On the thickness of a film with (11-20) faces at which HfMoN2 (P-6m2) attains a set work function

Target: a work function of 3.752 eV for HfMoN2 (P-6m2), within 0.001 eV, reached by adjusting the thickness of a film with (11-20) faces. Each run is a vdW-DF-C09 calculation in SIESTA. Structures were relaxed beforehand with PBEsol, not with the method used here. Runs are restricted to the settings 4.5, 5.9, 7.4 and 8.9 Å.

At 4.5 Å, the first result is 3.470 eV.

An extreme setting was used first and produced a result below the target. Only one side of the range is left to search. 7.4 Å gave 3.752 eV.

This result lies within the tolerance, so no further runs are needed. Total: two runs.